Selecting crystals of space group R3m by volume per atom

Which of 12 crystals of space group R3m has a volume per atom of 29.8 Å³, within 0.7 Å³? Candidates are calculated one after another with r2SCAN in VASP. Below, the candidates appear with their mean atomic mass, which is known in advance.

| candidate | mean atomic mass (u) |
|---|---|
| BN | 12 |
| Ga2AsP | 61 |
| CdTe | 120 |
| B2BiAs | 76 |
| PbS | 120 |
| PbTe | 167 |
| InSe | 97 |
| Sn3C | 92 |
| Si3Sn | 51 |
| GaInP2 | 62 |
| CdGeAs2 | 84 |
| CsMgBiO3 | 69 |

Earlier results for crystals of space group R3m show that those with a higher mean atomic mass mostly have a larger volume per atom. This guides the choice among the candidates.

The search opens with B2BiAs, whose volume per atom comes out as 17.1 Å³. The value is below the target. A candidate with a higher mean atomic mass, PbTe at 167 u, gives 34.9 Å³. Too high a value calls for a lower mean atomic mass. The candidate CdTe, with 120 u, is calculated next and gives 35.2 Å³. CdTe does not follow the rule of thumb: its result lies further from the target. The mean atomic mass is only part of the picture. With the result too high, Sn3C is chosen for its lower mean atomic mass of 92 u. It returns 24.8 Å³. Linear estimate: a mean atomic mass near 105 u. The closest remaining candidate is InSe, at 97 u, with a result of 29.8 Å³. This is the crystal the search was looking for, found after five runs.